The task is to find a crystal with a formation energy of -2.903 eV/atom, within 0.020 eV/atom, among 8 crystals of space group Pmn2_1. Calculations run one by one with PBE+U in VASP. For each candidate, the volume per atom is already known from earlier calculations. The values are:

<table>
<tr><th>candidate</th><th>volume per atom (Å³)</th></tr>
<tr><td>EuBe2Si2O7</td><td>11.13</td></tr>
<tr><td>CsVB2O6</td><td>15.67</td></tr>
<tr><td>Eu2Pd7P4</td><td>17.37</td></tr>
<tr><td>CsTaCr3O9</td><td>13.18</td></tr>
<tr><td>NaVB2O6</td><td>13.64</td></tr>
<tr><td>LiV2O5</td><td>12.77</td></tr>
<tr><td>RbTaCr3O9</td><td>12.94</td></tr>
<tr><td>KTaCr3O9</td><td>12.80</td></tr>
</table>

Known trend for crystals of space group Pmn2_1: volume per atom and formation energy mostly rise together. The choice of candidates follows this.

First: CsTaCr3O9. Result: -2.350 eV/atom. The result is above the target. EuBe2Si2O7 has a smaller volume per atom (11.13 Å³) and is tried next. It gives -3.271 eV/atom. The result is below the target. LiV2O5 has a larger volume per atom (12.77 Å³) and is tried next. It gives -2.408 eV/atom. No crystal found. Expected volume per atom: between 11.13 Å³ and 12.77 Å³, going by the results and the rule used to guide the search. No candidate left to try lies in that interval. Best result was EuBe2Si2O7, with -3.271 eV/atom.